Search over pressure for Ti3Cu5Mo2 (P3m1). Goal: density = 7.903 g/cm³ within 0.050 g/cm³. Runs: PET-OMat-S, UPET 0.3.1. Runs are available only at 0, 5, 10 and 15 GPa.

The first calculation, at 0 GPa, gives 7.559 g/cm³. 10 GPa was chosen next because pressure raises the density and the value so far is too low. It gives 8.040 g/cm³. A line through the last two results gives about 7.2 GPa. Nearest setting is 5 GPa, result 7.810 g/cm³. The two neighbouring settings 5 GPa and 10 GPa bracket the target of 7.903 g/cm³, yet both results are outside the tolerance, so the search stops here. Nearest result: 7.810 g/cm³, for 5 GPa. Linear estimate of where the target would be reached: 7.0 GPa.

The runs so far are listed below in chronological order.

```
pressure (GPa)  density (g/cm³)
0                         7.559
10                        8.040
5                         7.810
```